Using the unnamed code with PBEsol, I looked for the strain along [100] under uniaxial stress at which the minimum optical phonon frequency of Al3Cu (C2/m) came to 104.4 cm⁻¹, allowing a deviation of 0.7 cm⁻¹. The calculations could only be run at -1.2, 0, +1.2 and +2.4 %.

I started at +2.4 %, which gave 88.9 cm⁻¹. The result from the first run, made at an end setting, was too low. Because no setting existed past that end, the search could only continue in one direction, and +1.2 % gave 97.0 cm⁻¹. A straight line through the last two runs reached the target at about +0.1 %. The nearest available setting was 0 %, which gave 102.8 cm⁻¹. The last step had gone the right way but not far enough, so the next run was at -1.2 %, further on. It gave 106.3 cm⁻¹. In the end there was no suitable setting. The target of 104.4 cm⁻¹ fell between the results of -1.2 % and 0 %, adjacent settings whose values both lay outside the tolerance. The nearer one was 0 %, with 102.8 cm⁻¹, and a linear estimate placed the target near -0.5 %.